**Search for the strain along [001] under uniaxial stress that yields a target transverse strain in Ti2V2Si3Ge (Pmm2)**

The strain along [001] under uniaxial stress at which the transverse strain of Ti2V2Si3Ge (Pmm2) reaches -1.2 %, within 0.1 %, is determined from PBEsol calculations performed with Quantum ESPRESSO. The search was confined to the discrete settings -3, -1.5, +1.5 and +3 %.

A value of -0.6 % results from the initial calculation at +1.5 %.

The current value was too high. Given that a crystal that is stretched in one direction usually shrinks across it, a run at +3 % was carried out, and -1.2 % was found. The tolerance is therefore satisfied, and the search was completed after two runs.